At what strain along [0001] under uniaxial stress does the volume per atom of TaNbAg2O6 (R-3) reach 11.994 Å³, within 0.006 Å³? Calculations with PET-MAD-S 1.6 in UPET 0.3.1 are used to answer this. The settings open to calculation are restricted to -1, 0, +1 and +2 %.

At 0 %, the starting point, the result is 12.034 Å³. The search has so far produced a value that is too high. Because stretching a crystal usually gives it more volume, it proceeds to -1 %, where the result is 11.992 Å³. This falls within the tolerance of the target, so the search ends. Interpolated between the calculated points, a value of exactly 11.994 Å³ lies at about -0.95 %.